Search among crystals that contain arsenic for a crystal with the wanted minimum optical phonon frequency

We are looking for a crystal with a minimum optical phonon frequency of 175.76 cm⁻¹, give or take 6.00 cm⁻¹, among 12 crystals that contain arsenic. Each candidate is calculated in turn with PBEsol, using Quantum ESPRESSO 7.5.

For each candidate, the bulk modulus from previous calculations is listed below.

<table>
<tr><th>candidate</th><th>bulk modulus (GPa)</th></tr>
<tr><td>In3AsP2 (Imm2)</td><td>63.09</td></tr>
<tr><td>HfRhAs (half-Heusler)</td><td>166.82</td></tr>
<tr><td>TiAs (NiAs type)</td><td>127.69</td></tr>
<tr><td>AlGa3Sb2As2 (P-4m2)</td><td>57.52</td></tr>
<tr><td>Al2AsP (Pmn2_1)</td><td>78.81</td></tr>
<tr><td>ZrCoAs (half-Heusler)</td><td>167.02</td></tr>
<tr><td>BaAgAs (P-6m2)</td><td>52.87</td></tr>
<tr><td>TaAs2 (I4/mmm)</td><td>159.86</td></tr>
<tr><td>SrZn2As2 (P-3m1)</td><td>62.14</td></tr>
<tr><td>Al4As3P (P-4m2)</td><td>75.55</td></tr>
<tr><td>MgSiAsP (I2_12_12_1)</td><td>68.37</td></tr>
<tr><td>AlIn2As3 (I-4m2)</td><td>61.15</td></tr>
</table>

For crystals that contain arsenic, earlier data show a higher minimum optical phonon frequency mostly accompanying a higher bulk modulus. That trend informs which candidate comes next.

The calculation for SrZn2As2, the first candidate, gives 61.22 cm⁻¹. Too low. Moving to a higher bulk modulus, we try TaAs2 (159.86 GPa), which gives 165.20 cm⁻¹. The value falls short, so we pick ZrCoAs, with a higher bulk modulus of 167.02 GPa. Result: 221.83 cm⁻¹. The last two results, joined by a straight line, point to a bulk modulus of about 161.20 GPa. Running HfRhAs (166.82 GPa), the nearest remaining, gives 179.03 cm⁻¹. HfRhAs gives 179.03 cm⁻¹, close enough to 175.76 cm⁻¹. Search closed after four runs.